The aim is to find the shear strain between [1-100] and [0001] at which the minimum direct gap of BN (P6_3/mmc) reaches 4.35 eV, to within 0.01 eV. Calculations with vdW-DF3-opt2 in Quantum ESPRESSO are used for this. Runs can be performed only at 0, +1.5, +3 and +4.5 %.

A first run at +3 % yields 4.43 eV. This lies above the target, and one point gives no direction. A second run at 0 % returns 4.52 eV.

The straight line through the two most recent runs meets the target at about +5.7 %. At +4.5 %, the nearest setting, the result is 4.35 eV. The result is close enough to the target, and no further runs are needed.

Table of runs, in order of execution:

<table>
<tr><th>strain (%)</th><th>minimum direct gap (eV)</th></tr>
<tr><td>3</td><td>4.43</td></tr>
<tr><td>0</td><td>4.52</td></tr>
<tr><td>4.5</td><td>4.35</td></tr>
</table>